Finding a crystal with a chosen Young's modulus among crystals of three elements

There are 11 crystals of three elements to choose from. We look for one with a Young's modulus of 85 GPa, within 10 GPa. The Young's modulus is calculated with PET-OMat-S in UPET, one candidate at a time.

The table below lists the volume per atom of each candidate from earlier calculations.

| candidate | structure | volume per atom (Å³) |
|---|---|---|
| Hf2VN3 | I4/mmm | 11.0 |
| Ga3InP4 | P-43m | 22.2 |
| Al2PN | Pmn2_1 | 14.9 |
| Ni3AgN | Pm-3m | 11.1 |
| Al2PtIr | P4/mmm | 14.3 |
| Si6GeC7 | I-4m2 | 10.7 |
| HfTaO4 | P-42_1m | 12.4 |
| Si3Pb2C5 | C2 | 13.2 |
| Zr6C5N | C2/m | 12.9 |
| Ni3Ag4Mo | R3m | 14.9 |
| Ga3In4P7 | R3m | 24.0 |

Among crystals of three elements, a larger volume per atom mostly goes with a lower Young's modulus. This is known from earlier results. It guides the choice of candidates.

Ni3Ag4Mo is calculated first. Its Young's modulus is 99 GPa. This is too high. So we pick a crystal with a larger volume per atom: Ga3InP4, with 22.2 Å³. It gives 104 GPa. The result for Ga3InP4 moved away from the target. This goes against the rule of thumb. So the volume per atom is not all that counts. We continue the search. We are above the target. Next is Ga3In4P7, with a larger volume per atom of 24.0 Å³. Its result is 91 GPa. This crystal meets the tolerance. The search ends after three runs.